I am looking for a crystal among 14 crystals that contain phosphorus whose longitudinal speed of sound is 4.15 km/s, give or take 0.10 km/s. Each candidate is calculated separately with MACE-MPA-0+D3(BJ) in MACE.

The candidates and their volumes per atom, taken from earlier calculations, are listed below.

```
candidate        structure  volume per atom (Å³)
InP            zinc blende                 25.97
Cd2P2O7               C2/m                 12.72
Ga2SbP              Pmc2_1                 24.22
AlGaPN                P3m1                 15.30
Al2PN                 P3m1                 14.83
GaIn3As2P2            Amm2                 25.80
NbP                 I4_1md                 15.07
Al4Ga2Sb3AsP2           P1                 24.37
Al2Ga2Sb3P              Pm                 26.51
TaNb2P3                 Cm                 15.06
Al2In2As3P            Pmm2                 24.75
Be2SiGeAsP3             P1                 17.15
Al2In2Sb3P            Pmm2                 29.02
In5SbAs2P2           I-4m2                 28.64
```

Earlier results for crystals that contain phosphorus show that those with a larger volume per atom mostly have a lower longitudinal speed of sound. This relation guides the choice among the candidates.

I began with AlGaPN. Its longitudinal speed of sound comes out as 6.20 km/s.

Since the result is above the target, I picked a crystal with a larger volume per atom: Ga2SbP, at 24.22 Å³. It gives 4.90 km/s.

That is too high, so the next candidate should have a larger volume per atom. I chose Al2Ga2Sb3P, whose volume per atom is 26.51 Å³. It gives 4.69 km/s.

Above the target, so next comes Al2In2Sb3P, whose volume per atom is larger at 29.02 Å³. It gives 4.21 km/s.

That matches the target of 4.15 km/s, and the search ends after four runs.